## Finding the share of S replaced by O that gives Li2S (antifluorite) a chosen mean nearest-neighbour distance

For Li2S (antifluorite), the mean nearest-neighbour distance is to be brought to 2.1405 Å within 0.0200 Å by choosing the share of S replaced by O. Runs use optB88-vdW in SIESTA. The choice is restricted to 0, 25, 50, 75 and 100 %.

The search begins at 100 %, which gives 2.0244 Å.
Since the first run sat at the edge of the available settings and its value was too low, the remaining settings all lie on one side. Of these, 75 % is tried next and gives 2.1303 Å.
That is within the tolerance, so the search ends here.